The task is to find which of 10 crystals of space group C2 that contain antimony has a shear modulus of 30 GPa, within 1 GPa. The shear modulus is calculated for one candidate at a time with MACE-MPA-0 in MACE 0.3.16.

Values of formation energy for the candidates, as obtained in earlier calculations, are collected below.

```
candidate     formation energy (eV/atom)
Al5Sb2P3                         -0.4061
AlGaInSbAs2                      -0.2628
Ga5Sb2AsN2                       -0.0908
Al5Sb2As2P                       -0.3580
Al2Ga4SbAs4P                     -0.3654
AgAuSb3                           0.0474
Al2In4Sb3As3                     -0.2097
AlGa2SbAs2                       -0.3024
Al2B3Sb5                          0.2522
AlGaInSb2As                      -0.1914
```

Earlier results for crystals of space group C2 that contain antimony show that those with a higher formation energy mostly have a lower shear modulus. This guides the choice of candidates. The search begins with Al2Ga4SbAs4P, which gives 33 GPa. Since the value exceeds the target, the search moves to a higher formation energy and takes AlGaInSbAs2 (-0.2628 eV/atom). Its result is 26 GPa. From the last two results, a linear estimate locates the target at a formation energy of about -0.3214 eV/atom. AlGa2SbAs2, at -0.3024 eV/atom, is the closest candidate left and gives 29 GPa. This lies within the tolerance, which identifies this crystal as the one sought.